At what pressure would the change in volume per atom of MgAg (CsCl type) reach -13.84 %, within 0.50 %? Calculations with PBEsol in GPAW 26.7.0 were used to find out. Only a fixed set of settings was available for the simulations: 4, 8, 12 and 16 GPa.

At 12 GPa, the starting point, the result was -11.58 %. The value was above the target, but one run gave no direction, so the next was made at 4 GPa, giving -4.76 %.

According to a linear estimate from the last two points, the target lay at about 14.7 GPa. The run at 16 GPa, the nearest setting, gave -14.19 %. With that, the target of -13.84 % was met, and the search stopped.

All of these runs are collected in the following table, in the order they were carried out.

```
pressure (GPa)	change in volume (%)
12	-11.58
4	-4.76
16	-14.19
```